The search covers 11 crystals that contain magnesium, with a target mean nearest-neighbour distance of 2.4783 Å and a tolerance of 0.0500 Å. Calculations are made with r2SCAN in the unnamed plane-wave code, one candidate at a time. The candidates are listed with their known mean atomic mass.

| candidate | mean atomic mass (u) |
|---|---|
| MgSiN2 (I-42d) | 20 |
| MgZnSe2 (P3m1) | 62 |
| Mg2SiGeSn2O10 (Cm) | 34 |
| Li2MgZrO4 (I-4m2) | 24 |
| MgZn (Amm2) | 45 |
| MgTaVO6 (Amm2) | 39 |
| Mg2ZnAg (Heusler) | 55 |
| SrMg2InSn (I4mm) | 74 |
| Ba2MgInSiGe (Cm) | 86 |
| MgCdS2 (P-4m2) | 50 |
| Mg7ZnO8 (Cmmm) | 23 |

In choosing among the candidates, use is made of the observation that, for crystals that contain magnesium, a higher mean atomic mass mostly goes with a larger mean nearest-neighbour distance. The first candidate is Mg7ZnO8, with a mean nearest-neighbour distance of 2.0945 Å. This is too low, so a crystal with a higher mean atomic mass is taken next: MgTaVO6, with 39 u. It gives 1.7910 Å. The value for MgTaVO6 departs from the target despite the rule of thumb, indicating that the mean atomic mass is not decisive by itself. The search proceeds. Since the value is too low, MgZnSe2 is calculated next for its higher mean atomic mass of 62 u. The result is 2.4855 Å. The crystal sought is thus identified after three runs.